The task is to identify which of 9 crystals with the rock-salt structure has a minimum direct gap of 2.228 eV, within 0.200 eV. The minimum direct gap is calculated for one candidate at a time with PBEsol in PySCF 2.15.1. The calculations were performed on structures that had been relaxed beforehand with PBE.

The mean atomic mass of each candidate is already known and is listed below.

| candidate | mean atomic mass (u) |
|---|---|
| SrTe | 107.6 |
| PbTe | 167.4 |
| SrS | 59.8 |
| NaF | 21.0 |
| KF | 29.0 |
| PbS | 119.6 |
| MgS | 28.2 |
| BaTe | 132.5 |
| MgSe | 51.6 |

Within crystals with the rock-salt structure, earlier results show a smaller minimum direct gap for most of those with a higher mean atomic mass. This serves as a guide in choosing among the candidates.

For SrS, the first candidate, the calculated minimum direct gap is 3.274 eV.

To lower the result, the next crystal has a higher mean atomic mass: SrTe, at 107.6 u. Its calculation gives 2.225 eV.

This is the crystal in question, and no further candidates are examined.